To determine the pressure that gives Al2O3 (R-3c) a lattice parameter c of 12.931 Å (within 0.010 Å), I performed calculations with PBEsol in VASP 6.6.1. The available data are limited to the settings 0, 3, 6, 9 and 12 GPa.

A first calculation at 0 GPa yields 13.014 Å.

It is known that pressure usually shortens the lattice parameters. With the current value too high, this points me towards 3 GPa, where the result is 12.958 Å.

Since the last change brought the value closer but not close enough, I went further, to 6 GPa, where the result is 12.906 Å.

The search ends without a setting that satisfies the tolerance. I find the target of 12.931 Å enclosed by the results of the neighbouring settings 3 GPa and 6 GPa, yet both miss it by too much. The closest result is 12.906 Å, for 6 GPa. Interpolating linearly between the two, I estimate that the target would be reached at about 4.6 GPa.